At which strain along [001] under uniaxial stress does the uniaxial stress of Si7Ge (Pm) reach 2.2 GPa, give or take 0.4 GPa? Calculations with r2SCAN in GPAW 26.7.0 can answer that. The choice is limited to the settings that can actually be calculated, namely -2.4, -1.2, +1.2 and +2.4 %.

The search opens at -1.2 %, with a result of -2.1 GPa. Physics gives a clear hint here, since more stretching needs more tensile stress. As the value so far is too low, the next step is +2.4 %, which yields 4.1 GPa. Drawing a straight line through the last two results puts the target near +1.3 %. We take +1.2 %, the closest setting on offer, and get 2.1 GPa. That is within the tolerance, so the search ends here after three runs.